Among 11 crystals that contain yttrium, which one reaches a mean nearest-neighbour distance of 2.204 Å, within 0.040 Å? Calculations with PBE in Quantum ESPRESSO go through them one at a time.

Already known for all candidates is the mean atomic mass, listed below.

| candidate | structure | mean atomic mass (u) |
|---|---|---|
| YAlGaN3 | P3m1 | 37.94 |
| YRe2GeC | Cmcm | 109.19 |
| Y2HfO5 | Cmcm | 54.54 |
| YAgPb | P-62m | 134.66 |
| YAuAs2 | P4/nmm | 108.93 |
| NaYBi | I4/mmm | 106.96 |
| YScIn2N4 | P3m1 | 52.44 |
| Y2ScInN4 | R3m | 49.20 |
| YMn2O4 | C2/c | 37.54 |
| YScGaN3 | P3m1 | 40.93 |
| Y4AlPd4Bi | P4/m | 101.73 |

For crystals that contain yttrium, earlier data suggest the mean atomic mass and the mean nearest-neighbour distance mostly rise together: a higher mean atomic mass usually means a larger mean nearest-neighbour distance. This steers the search.

First up is NaYBi, which gives 3.159 Å. Above target. Next is YMn2O4, chosen for its lower mean atomic mass (37.54 u), and it gives 2.021 Å. A linear estimate from the last two results points to a mean atomic mass of about 48.70 u. The closest remaining candidate is Y2ScInN4 (49.20 u), which gives 2.358 Å. The last two results, taken on a straight line, suggest a mean atomic mass of roughly 43.87 u. Nearest to that among the rest is YScGaN3 (40.93 u), giving 2.262 Å. That is too high, so a crystal with a lower mean atomic mass is next: YAlGaN3, whose mean atomic mass is 37.94 u. It gives 2.182 Å. This crystal meets the target, so the search is done.